The question is which strain along [0001] under uniaxial stress brings the transverse strain of SrCaO2 (R-3m) to 0.284 % within 0.050 %. I calculate this with PBE in the unnamed plane-wave code. I can give results for -2.4, -1.2, +1.2 and +2.4 % only, since these are the settings at which runs are possible.

At +2.4 %, the first result is -0.504 %. So far the result is too low, and a crystal that is stretched in one direction usually shrinks across it. I therefore tried +1.2 % next and got -0.262 %. The last two runs, joined by a straight line, point to about -1.5 %. I take -1.2 % as the nearest setting and obtain 0.282 %. It meets the target of 0.284 % within the tolerance, so I made no further runs.